Which share of Te replaced by Se gives AlAgTe2 (I-42d) a density of 4.92 g/cm³, within 0.02 g/cm³, is determined here by calculations with HSE06 in VASP 6.6.1. Runs could be performed at 0, 50, 75 and 100 % and at no other settings.

The first run, at 0 %, gives 5.26 g/cm³. With the first run placed at the extreme end of the range and its result too high, the search could only move in one direction. 75 % was therefore tried next, giving 5.03 g/cm³. Going further in the same direction, a run at 100 % gives 4.91 g/cm³. With 4.91 g/cm³ at 100 %, the search ends after three runs. For exactly 4.92 g/cm³, interpolation between the runs suggests about 97.9 %.